# Selecting one of the crystals that contain tin by its minimum direct gap

To find which of 11 crystals that contain tin has a minimum direct gap of 0.479 eV within 0.080 eV, I calculated the candidates one by one with r2SCAN in the unnamed plane-wave code. The crystal structures had been relaxed with PBE before these calculations. The following table lists the mean atomic mass of each candidate, which was known before the search.

| candidate | structure | mean atomic mass (u) |
|---|---|---|
| Si4SnC5 | R3m | 29.11 |
| WSnO5 | Pmm2 | 54.65 |
| Mg4SnO5 | R-3m | 29.59 |
| Ti2SnPbO6 | P4/mmm | 51.76 |
| BaSnS3 | P6_3/mmc | 70.44 |
| Cs2SnI6 | Fm-3m | 127.33 |
| GeSnBi2Sb2Te8 | P2 | 133.83 |
| Zr2PtSnS8 | C2/m | 62.73 |
| ZnSnO3 | C2/m | 46.42 |
| SnO2 | P3_221 | 50.24 |
| SrSnO3 | Imma | 50.87 |

For crystals that contain tin, earlier calculations show that the minimum direct gap mostly falls as the mean atomic mass rises: a higher mean atomic mass usually comes with a smaller minimum direct gap. This guided my choice.

The minimum direct gap of SnO2, the first candidate, is 2.405 eV. To bring the result down, I turned to Cs2SnI6, which has a higher mean atomic mass of 127.33 u. Its result is 0.506 eV. That is within the tolerance of the target, and I stopped the search at this crystal.